Here we search for the pressure that gives SiPbTeC (R3m) a density of 5.87 g/cm³, with a tolerance of 0.03 g/cm³, by running rVV10 calculations in the unnamed plane-wave code. Runs are available at 0, 1, 2 and 3 GPa and at no other settings.

A first calculation at 0 GPa yields 5.69 g/cm³. Our current value is too low. Because pressure raises the density, the next run uses 2 GPa, and the result is 6.06 g/cm³.

A straight line through the last two runs reaches the target at about 1.0 GPa. The nearest available setting is 1 GPa, which gives 5.89 g/cm³. This is within the tolerance of the target, so the search ends here after three runs.